Here we search for one setting. What biaxial strain in the (0001) plane brings the density of Ga6PN5 (P31m) to 5.419 g/cm³? We accept any result within 0.006 g/cm³. The runs use MACE 0.3.16 with MACE-MPA-0. Runs are possible at 0, +0.5, +1 and +1.5 %, and at no other setting.

Run one, at +0.5 %, gives 5.500 g/cm³. So far the value is too high. Since stretching a crystal usually lowers its density, the search moves to +1.5 %. That run gives 5.419 g/cm³. The search ends here. 5.419 g/cm³ at +1.5 % meets the target of 5.419 g/cm³.